Here is the search for a density of states near the Fermi level of 0.658 states/eV per atom, within 0.040 states/eV per atom, among 16 films with (10-10) faces. Each candidate was calculated in turn with r2SCAN in the unnamed code. Earlier calculations already give the mean nearest-neighbour distance of every candidate, listed below.

| candidate | crystal structure | film | mean nearest-neighbour distance (Å) |
|---|---|---|---|
| Ta5Nb10As6N9(10-10) | – | 7 Å, As at the surface | 2.299 |
| Ti2Ga(10-10) | – | 8 Å, Ga at the surface | 2.592 |
| Ti3Mo3As2N4(10-10) | – | 7 Å, As at the surface | 2.171 |
| MnInCu4(10-10) | P6_3mc | 12.7 Å | 2.535 |
| Ta5Nb10P6N9(10-10) | – | 7 Å, P at the surface | 2.258 |
| Ti3TeS2(10-10) | – | 8 Å, Te at the surface | 2.462 |
| Fe2Co3Ge(10-10) | P-3m1 | 6.9 Å | 2.391 |
| HfGaNi(10-10) | P-62m | 5.9 Å | 2.522 |
| CoPdO2(10-10) | R-3m | 5.0 Å | 1.857 |
| ZrHfSn(10-10) | P-62m | 6.7 Å | 2.927 |
| YMgAg(10-10) | P-62m | 19.6 Å | 2.913 |
| ThAlRh(10-10) | P-62m | 18.4 Å | 2.752 |
| Y(10-10) | hcp | 12.5 Å | 3.497 |
| Zr2AlC(10-10) | P6_3/mmc | 8.5 Å | 2.393 |
| MoN(10-10) | P6_3/mmc | 12.4 Å | 2.126 |
| ZrN(10-10) | NiAs type | 11.1 Å | 2.250 |

To choose, I relied on what earlier results show for films with (10-10) faces: where the mean nearest-neighbour distance is larger, the density of states near the Fermi level is mostly higher too.

Starting with Ti2Ga(10-10), I got a density of states near the Fermi level of 1.484 states/eV per atom.

With the result too high, CoPdO2(10-10) came next because of its smaller mean nearest-neighbour distance (1.857 Å). It gave 0.553 states/eV per atom.

Drawing a straight line through the last two points suggests a mean nearest-neighbour distance of roughly 1.940 Å. The closest remaining candidate is MoN(10-10), at 2.126 Å, which gave 0.496 states/eV per atom.

With MoN(10-10), the value went the wrong way despite the rule of thumb. The mean nearest-neighbour distance evidently isn't the whole story. To bring the value up, I chose Ta5Nb10As6N9(10-10), with a larger mean nearest-neighbour distance of 2.299 Å, and it gave 0.469 states/eV per atom.

Contrary to the rule of thumb, Ta5Nb10As6N9(10-10) ended up further from the target, so other things besides the mean nearest-neighbour distance matter too. With the result too low, Ti3TeS2(10-10) came next because of its larger mean nearest-neighbour distance (2.462 Å). It gave 0.626 states/eV per atom.

That puts it within the tolerance, so I stopped the search with this crystal.